Among 11 films with (010) faces that contain silicon, we want one whose work function comes to 3.690 eV, within 0.040 eV. The calculations use PBEsol in Quantum ESPRESSO, one candidate at a time. Here is the mean nearest-neighbour distance for each candidate, as found in earlier calculations:

| candidate | crystal structure | film | mean nearest-neighbour distance (Å) |
|---|---|---|---|
| TiSi(010) | Cmmm | 10.3 Å | 2.62 |
| ZrTiSiGe(010) | P2_1/m | 3.7 Å | 2.55 |
| HfPtSi(010) | Pnma | 3.9 Å | 2.54 |
| HfTiSi2(010) | – | 8 Å, Hf at the surface | 2.62 |
| ScVSi2(010) | Pmc2_1 | 5.0 Å | 2.47 |
| TiNbSi2(010) | Immm | 6.7 Å | 2.57 |
| Ti2Ir2Si3Ge(010) | – | 9 Å, Ge at the surface | 2.40 |
| PtIrSiGe(010) | P2_1/m | 3.6 Å | 2.35 |
| Ti2AlIr2Si3(010) | – | 9 Å, Al at the surface | 2.40 |
| Ti2Pt2Si3Ge(010) | – | 11 Å, Ge at the surface | 2.51 |
| NiPtSi2(010) | Pmc2_1 | 17.4 Å | 2.32 |

Earlier results tell us something useful about films with (010) faces that contain silicon: when the mean nearest-neighbour distance is larger, the work function is mostly smaller. This guides which candidate we pick. First we calculate ZrTiSiGe(010) and get a work function of 4.020 eV. We are above the target, which points to a larger mean nearest-neighbour distance. The next candidate is TiSi(010), with a mean nearest-neighbour distance of 2.62 Å, and it gives 3.711 eV. So this is the crystal we were looking for, and the search stops here after two runs.